We calculate the cohesive energy of 8 crystals of two elements with PBEsol in VASP, one candidate at a time, until one comes within 0.10 eV/atom of 3.90 eV/atom. We started from structures that had been relaxed with r2SCAN.

Each candidate's mean atomic mass is available from the outset and is listed below.

| candidate | structure | mean atomic mass (u) |
|---|---|---|
| BaO | P6_3/mmc | 76.7 |
| SiN | Pnnm | 21.0 |
| MgO | wurtzite | 20.2 |
| SrO | NiAs type | 51.8 |
| Ga2Se3 | Imm2 | 75.3 |
| Ga2Te3 | Imm2 | 104.4 |
| AlN | zinc blende | 20.5 |
| BaSb | P-6m2 | 129.5 |

The search draws on a trend seen in earlier results for crystals of two elements: a higher mean atomic mass mostly comes with a lower cohesive energy. First up is Ga2Se3. The calculation gives a cohesive energy of 3.57 eV/atom. Below target. Going to a lower mean atomic mass, we calculate SiN (21.0 u) and get 6.11 eV/atom. That is too high, so we move to a crystal with a higher mean atomic mass: SrO, at 51.8 u. It gives 5.32 eV/atom. This is where the search stops. Judging by the results and the guiding rule, a matching crystal would have a mean atomic mass somewhere between 51.8 u and 75.3 u. Among the candidates not yet tried, none lies there. The closest result so far is 3.57 eV/atom, for Ga2Se3.